This memo describes a search among 12 point defects in crystals that contain germanium for one with a maximum gap near the Fermi level of 2.9 eV, within 0.1 eV. Candidates are calculated one by one with HSE06 in the unnamed code. The following table summarises the distance to the site's neighbours of the candidates, taken from earlier calculations.

\begin{tabular}{lrrr}
\hline
candidate & crystal structure & defect & mean distance to neighbours (Å) \\
\hline
Sr2GeO4 & Ama2 & La-doped, cell of 28 atoms & 2.27 \\
ZnCu2GeS4 & Pmn2\_1 & 25\% Ga & 2.31 \\
CdGeP2 & I-42d & Pb-doped, cell of 40 atoms & 2.80 \\
ZnGeO3 & R3c & Se-doped, cell of 40 atoms & 2.27 \\
In2GeTe & I-42d & Sb-doped, cell of 32 atoms & 2.83 \\
ZnCu2GeSe4 & I-42m & P-doped, cell of 32 atoms & 2.29 \\
CdCu2GeS4 & Pmn2\_1 & Ag-doped, cell of 32 atoms & 2.54 \\
Ga4GeO8 & C2/m & 12.5\% S & 2.29 \\
Al6Ge5 & R-3c & Ga-doped, cell of 66 atoms & 2.59 \\
ZnAg2GeTe4 & I-4 & Si-doped, cell of 32 atoms & 2.54 \\
MgGeP2 & I-42d & 25\% Pb & 2.57 \\
CdGeAs2 & I-42d & Zn-doped, cell of 40 atoms & 2.52 \\
\hline
\end{tabular}

Earlier results for point defects in crystals that contain germanium show that those with a larger distance to the site's neighbours mostly have a smaller maximum gap near the Fermi level. This guides the choice of the next candidate.

For Ag-doped CdCu2GeS4, the first candidate, the calculated maximum gap near the Fermi level is 1.8 eV.

To raise the result, the next crystal has a smaller distance to the site's neighbours: La-doped Sr2GeO4, at 2.27 Å. Its calculation gives 2.9 eV.

The search is therefore complete, with this crystal as the result after two runs.